# Selecting among crystals of four elements by Young's modulus

Which of 11 crystals of four elements has a Young's modulus of 113.2 GPa, within 7.0 GPa? To answer this, the Young's modulus is calculated for one candidate at a time with SevenNet-0 in SevenNet 0.13.0. Values of the formation energy for all candidates, obtained in earlier calculations, are collected in the table below.

| candidate | structure | formation energy (eV/atom) |
|---|---|---|
| YScAl2O6 | P-3m1 | -3.2659 |
| Ca3Cu2HgO6 | P2/m | -1.6608 |
| HfZn3AlGa2 | C2/m | -0.1567 |
| TiCoRhRu | Pmmm | -0.3874 |
| KLi4TaO5 | P-1 | -2.3127 |
| CaZn2CdO4 | Pm | -1.6958 |
| InNi2CuBi | P3m1 | 0.0065 |
| Ga8Sb3As2P3 | Pm | -0.2624 |
| Zr2HfCN2 | P-3m1 | -1.5101 |
| Lu4PClO4 | C2/m | -3.0315 |
| Zn6CdHgSe8 | Cm | -0.6275 |

Among crystals of four elements, a higher formation energy has mostly gone with a lower Young's modulus in earlier results, and the choice of candidates is guided by this.

The search starts with YScAl2O6, which gives 221.6 GPa.

The value is too high. A crystal with a higher formation energy is taken next, Ca3Cu2HgO6 (-1.6608 eV/atom), and gives 110.8 GPa.

The crystal sought has therefore been found, after two runs.